I tried to identify which of 11 crystals of space group Imma has a formation energy matching −0.585 eV/atom within 0.060 eV/atom. For this I ran MACE-MPA-0 calculations in MACE 0.3.16, one candidate at a time.

The table below lists the mean nearest-neighbour distance of each candidate, taken from earlier calculations.

| candidate | mean nearest-neighbour distance (Å) |
|---|---|
| La2ZrHfO7 | 2.17 |
| FeCoSi4 | 2.33 |
| LaMnCo | 2.70 |
| MnCoNiS4 | 2.21 |
| LiPTeO6 | 1.82 |
| InSn | 3.38 |
| ScAl2InN4 | 2.13 |
| MnFe2Co | 2.47 |
| TaNbS5 | 2.37 |
| Ca3SiO | 2.53 |
| MoSnS4 | 2.48 |

Since earlier results for crystals of space group Imma show that a larger mean nearest-neighbour distance mostly means a higher formation energy, I used the mean nearest-neighbour distance to decide where to look next.

The first candidate I calculated was MnFe2Co, and its formation energy came out as 0.019 eV/atom. Because the result was too high, I looked for a smaller mean nearest-neighbour distance and chose MnCoNiS4 at 2.21 Å. I got −0.541 eV/atom. This crystal is the one I was looking for, so the search ended there.